### Pressure as a control parameter for the lattice parameter a of AlGaSe5 (I-4)

The aim here is to find the pressure at which the lattice parameter a of AlGaSe5 (I-4) equals 7.17 Å to within 0.01 Å. The calculations use r2SCAN+D3(BJ)-ATM as implemented in the unnamed code. Calculations are available only at 0, 0.5, 1, 1.5 and 2 GPa.

The first run, at 0 GPa, gives 7.31 Å. It is known that pressure usually shortens the lattice parameters. Given a result that is too high, the search continued with 0.5 GPa, which gave 7.26 Å. A linear estimate from the last two runs places the target near 1.40 GPa. The closest setting that can be used is 1.5 GPa, and it yields 7.17 Å. The value falls within the tolerance, which ends the search after three runs.